# A screen of crystals of three elements for a target minimum direct gap

Among 13 crystals of three elements, one with a minimum direct gap of 0.9 eV is sought. The tolerance is 0.1 eV. Calculations run one by one with GPAW and LDA. The crystal structures had been relaxed beforehand with PBEsol.

For each candidate, the mean atomic mass is known in advance:

\begin{tabular}{lrr}
\hline
candidate & structure & mean atomic mass (u) \\
\hline
SrHfO3 & P4mm & 63 \\
Sc2InN3 & P3m1 & 41 \\
MgZnSe2 & Pmn2\_1 & 62 \\
MgCN2 & I-42d & 16 \\
Cu4I3Cl & Cm & 84 \\
ZnBeS2 & P-4m2 & 35 \\
InAlSb2 & P-4m2 & 96 \\
Mg3CdTe4 & P-4m2 & 87 \\
CdPbSe2 & Pmn2\_1 & 119 \\
K2MgF4 & I4/mmm & 25 \\
Ga2SeS & Pmn2\_1 & 63 \\
GaAlP2 & R3m & 40 \\
NaSbO3 & R-3 & 39 \\
\hline
\end{tabular}

This search draws on earlier results for crystals of three elements. In those, the minimum direct gap was mostly smaller when the mean atomic mass was higher. The next candidate is chosen accordingly. The search starts with MgCN2. The result is 4.2 eV. This is above the target. The next candidate should have a higher mean atomic mass. The choice is SrHfO3 (63 u), which gives 3.9 eV. The target is lower. Hence CdPbSe2 is tried, whose mean atomic mass is higher at 119 u. Its value is 0.9 eV. This result meets the target of 0.9 eV. The search ends with this crystal.